Using the unnamed code with r2SCAN, I looked for the pressure at which the density of InAgPBr (P2/m) came to 6.423 g/cm³, allowing a deviation of 0.030 g/cm³. The calculations could only be run at 0, 1.5, 3 and 6 GPa.

My first run was at 0 GPa. It gave 6.088 g/cm³. The result so far was too low, and pressure raises the density. That pointed to 3 GPa as the next setting, which gave 6.419 g/cm³. That matched the target of 6.423 g/cm³ within the tolerance, so I stopped.